The aim is to find, among 15 point defects in crystals that contain zinc, one with a defect formation energy of 1.71 eV, within 0.30 eV. Candidates are calculated one by one with LDA in VASP 6.6.1. Earlier calculations provide these outward shifts of the neighbours for the candidates:

```
candidate    crystal structure                                                                        defect  mean outward shift of neighbours (Å)
Zn3CdHg2Te6               P3m1                                    Hg vacancy (site 1 of 2), cell of 35 atoms                                  -0.4
Mg3Zn5O8                  Amm2                                    Zn vacancy (site 1 of 3), cell of 31 atoms                                   0.2
Zr2Zn                   I4/mmm                                                  Zr vacancy, cell of 26 atoms                                  -0.1
Mg3Zn2O5                  C2/m                           O vacancy (next to 5 Mg and 1 Zn), cell of 29 atoms                                   0.0
MgZn2CdO4                 P3m1                                           Zn-on-Cd antisite, cell of 32 atoms                                  -0.2
Ti4ZnSnN2                P-6m2                                                   N vacancy, cell of 31 atoms                                   0.0
MgZnSn2O6                   R3                                                  Zn vacancy, cell of 39 atoms                                   0.1
Mg7ZnO8                   Cmmm                                    Mg vacancy (site 3 of 3), cell of 31 atoms                                   0.1
Mg3ZnO4                   R-3m                                    Mg vacancy (site 1 of 2), cell of 31 atoms                                   0.1
ZnCdSeS                   P3m1  Se-on-S antisite, −1.5% biaxial strain in the (0001) plane, cell of 36 atoms                                   0.1
ScZnGaO4                   R3m                           O vacancy (next to 3 Sc and 1 Zn), cell of 27 atoms                                  -0.1
Mg3Zn2CdO6                P3m1                                    Zn vacancy (site 1 of 2), cell of 35 atoms                                   0.3
ScZnAlO4                  Imma                                           Zn-on-Sc antisite, cell of 28 atoms                                   0.0
MgZnO2                    C2/m                                    Mg vacancy (site 2 of 2), cell of 31 atoms                                   0.2
MgZn3O4                   P3m1                                                  Mg vacancy, cell of 31 atoms                                   0.2
```

In earlier results for point defects in crystals that contain zinc, those with a larger outward shift of the neighbours mostly have a higher defect formation energy. The choice of candidate follows this trend.

The first candidate is the Mg vacancy in Mg3ZnO4, with a defect formation energy of 8.80 eV.

Too high, so the search moves to a smaller outward shift of the neighbours and takes the Hg vacancy in Zn3CdHg2Te6 (-0.4 Å), which yields 0.99 eV.

The value falls short of the target, which points to a larger outward shift of the neighbours. The Zn-on-Cd antisite in MgZn2CdO4, with -0.2 Å, gives -1.21 eV.

The result for the Zn-on-Cd antisite in MgZn2CdO4 moved away from the target, against the rule of thumb, so the outward shift of the neighbours is not all that counts. The search goes on. Since the result lies below the target, the O vacancy in Mg3Zn2O5 comes next, with a larger outward shift of the neighbours of 0.0 Å. Its value is 6.65 eV.

This is too high, so the next candidate has a smaller outward shift of the neighbours: the Zr vacancy in Zr2Zn, at -0.1 Å. It gives 1.88 eV.

That matches the target of 1.71 eV, so this is the crystal sought. The search ends after five runs.